For Ga2TeSe (P3m1), the number of layers is varied until the band gap is within 0.1 eV of 1.3 eV. All runs use PBE+D3(BJ) in Quantum ESPRESSO. Runs exist for 1, 2, 3 and 4 layers only. Other settings are not covered.

The search starts at 2 layers, which gives 0.9 eV. The value is below the target, and the direction of change is not yet known. A second run at 3 layers gives 0.6 eV. Reversing direction, the run at 1 layer gives 1.2 eV. The result matches 1.3 eV within the tolerance. The search ends after three runs.

Table of runs, in the order performed:

\begin{tabular}{lr}
\hline
layers & band gap (eV) \\
\hline
2 & 0.9 \\
3 & 0.6 \\
1 & 1.2 \\
\hline
\end{tabular}